Search for MnFeCoNi (P4mm): at what share of Fe replaced by Cu is the volume per atom equal to 11.584 Å³, within 0.020 Å³? Each run is a PET-OMat-S calculation in UPET. Runs are available only at 0, 25, 50, 75 and 100 %.

First run: 50 %, giving 11.684 Å³. That is too high. One run does not show which way to go. A second run is made at 75 %. It gives 11.581 Å³. This is within the tolerance. The search ends. Interpolating between the runs gives about 74.3 % for exactly 11.584 Å³.